Finding a crystal with the wanted effective hole mass among crystals that contain phosphorus

We look for a crystal with an effective hole mass of 0.098 mₑ, give or take 0.010 mₑ, among 12 crystals that contain phosphorus. The effective hole mass is computed for one candidate after another, with r2SCAN+rVV10 in VASP 6.6.1. For the structures, we relied on a prior relaxation with r2SCAN.

Earlier calculations give the band gap of each candidate, listed below.

| candidate | band gap (eV) |
|---|---|
| Ga7As6P (R3m) | 1.1 |
| Al2B4P5N (C222) | 0.6 |
| Ga2In4As3P3 (P3m1) | 0.4 |
| Al5GaAs3P3 (P3m1) | 1.6 |
| TaAl2PO8 (P2) | 4.1 |
| Cd2Ge2AsP3 (C2) | 0.9 |
| NaSrIn3P4 (P-43m) | 0.6 |
| Al5GaAs2P4 (Cm) | 1.9 |
| Ga3In2P5 (R3m) | 1.2 |
| In6SbAsP4 (C222) | 0.4 |
| Al3InP4 (P-4m2) | 1.8 |
| Ga3InP4 (P-4m2) | 1.7 |

Earlier results for crystals that contain phosphorus show that those with a larger band gap mostly have a larger effective hole mass, which helps choose where to look next.

The first candidate is TaAl2PO8, and its effective hole mass comes out as 1.759 mₑ. Being too high, this points towards a smaller band gap. The candidate Ga2In4As3P3, with a band gap of 0.4 eV, gives 0.105 mₑ. With that, the crystal we were after is found, after two runs.